The question is at which biaxial strain in the (0001) plane the mean nearest-neighbour distance of LuMn6Sn6 (P6/mmm) reaches 2.7606 Å, within 0.0010 Å. Calculations with PBE in GPAW answer it. The available runs are limited to -1, 0, +1 and +2 %.

The search starts at 0 %. This gives 2.7551 Å.

The next run uses +2 % and gives 2.7674 Å. This choice follows from the last result, which was too low, and from the fact that stretching a crystal usually moves its atoms apart.

A straight line through the last two points crosses the target at about +0.9 %. The run at +1 %, the nearest setting, gives 2.7611 Å.

This is within the tolerance. The search ends here.

The table that follows summarises the runs. Their order is the order of calculation.

| strain (%) | mean nearest-neighbour distance (Å) |
|---|---|
| 0 | 2.7551 |
| 2 | 2.7674 |
| 1 | 2.7611 |